The task is to bring the in-plane stress of Mg3Sb2 (P-3m1) to 0.753 GPa, within 0.080 GPa, by changing the biaxial strain in the (11-20) plane. Each run is an MS2 calculation in VASP. We can only run the calculation at -1, -0.5, +0.5 and +1 %. No other settings are available.

We start at −1 %. The result is −0.785 GPa. With the value too low, and knowing that more stretching needs more tensile stress, we choose −0.5 %. This run gives −0.390 GPa.

A linear estimate puts the target at about +0.95 %. We choose the nearest setting, +1 %. The run gives 0.765 GPa. This meets the target. The search is over after three runs.